Which of the crystals that contain silver has the wanted maximum zone-centre phonon frequency without LO shift

Among 10 crystals that contain silver, we look for a maximum zone-centre phonon frequency without LO shift of 470.1 cm⁻¹, within 7.0 cm⁻¹. Calculations with PBE in VASP handle one candidate at a time. Previous work has computed the mean nearest-neighbour distance for each candidate. The table collects these values.

\begin{tabular}{lrr}
\hline
candidate & structure & mean nearest-neighbour distance (Å) \\
\hline
InAgS2 & R-3m & 2.70 \\
Ag3Br2Cl & P-3m1 & 2.87 \\
LuAgO2 & R-3m & 2.35 \\
AgBi2 & R-3m & 3.10 \\
Ga3Ag2 & P-3m1 & 2.70 \\
TaAgIr2 & Heusler & 2.75 \\
CuAg3Cl4 & P-43m & 2.45 \\
NaAgSe & I4/mmm & 2.62 \\
Ag2Se & I4/mmm & 2.79 \\
LiGa2Ag & Heusler & 2.79 \\
\hline
\end{tabular}

The choice of candidates draws on a trend seen in crystals that contain silver. There, a larger mean nearest-neighbour distance mostly goes with a lower maximum zone-centre phonon frequency without LO shift.

1. First up is Ag2Se, with a result of 68.2 cm⁻¹.
2. The result falls short. We turn to a crystal with a smaller mean nearest-neighbour distance: LuAgO2, at 2.35 Å. Its result is 465.5 cm⁻¹.

It lies within the tolerance, so this is the crystal that was sought. The search took two runs.